At which thickness of a film with (10-10) faces does the electron affinity of ZnSe (wurtzite) come to 3.633 eV, within 0.030 eV? We answered this with HSE06@PBE calculations in GPAW. All structures were first relaxed with PBEsol. Only 3.5, 6.9, 10.4 and 13.8 Å are available as settings for the runs.

Starting at 10.4 Å, we obtain 3.576 eV. The value is too low, and one run does not show which way to go. A run at 6.9 Å gives 3.463 eV. The value moved away from the target. The next run, at 13.8 Å on the other side, gives 3.653 eV. This meets the target within the tolerance. The search required three runs.